We seek, among 14 crystals that contain fluorine, a crystal with a minimum direct gap of 6.06 eV. A deviation of 0.20 eV is accepted. Each candidate is calculated separately with PBEsol, using GPAW 26.7.0. We begin with known results. Earlier calculations provide the formation energy of each candidate, as listed below.

\begin{tabular}{lr}
\hline
candidate & formation energy (eV/atom) \\
\hline
AgAsF4 (Cmmm) & -1.54 \\
Ca2BeF6 (Immm) & -3.36 \\
CsTlSnF6 (P3m1) & -2.50 \\
InBiF4 (Cmmm) & -2.03 \\
Rb2KAsF6 (Fm-3m) & -2.51 \\
AlPbS2F (P4/mmm) & -1.41 \\
Sc2InF9 (Cmmm) & -3.47 \\
RbKCd2F6 (P4/mmm) & -2.41 \\
CsKNiF6 (F-43m) & -2.21 \\
Ba4P2ClF (C2/m) & -1.82 \\
CsRbNiF6 (F-43m) & -2.22 \\
SrCdF4 (R-3m) & -3.03 \\
CsRbPb2F6 (P4/mmm) & -2.46 \\
Rb3YF6 (I4/mmm) & -3.23 \\
\hline
\end{tabular}

Among crystals that contain fluorine, a higher formation energy mostly goes with a smaller minimum direct gap. We use this to guide the search.

A first calculation, for CsRbNiF6, gives a minimum direct gap of 1.82 eV. Too low. We move to a lower formation energy and select Sc2InF9, with -3.47 eV/atom. There the value is 5.90 eV. The result matches the target of 6.06 eV. This crystal is the one sought.